The aim is to find the pressure that gives CoNi2RuSi8 (P2/m) a lattice parameter c of 6.67 Å, within 0.01 Å. This is worked out with a series of calculations using PET-OMat-S in UPET. The choice is limited to the settings that can actually be calculated, namely 0, 2.5, 5 and 7.5 GPa.

To begin with, a run at 0 GPa gives 6.75 Å. With the current value too high, we can use a simple physical fact. Pressure usually shortens the lattice parameters. Following this, the search moves to 2.5 GPa and obtains 6.72 Å. The linear estimate from the last two runs is about 6.7 GPa. The nearest setting to that is 7.5 GPa, and the run there gives 6.67 Å. With this result inside the tolerance, the search is complete after three runs.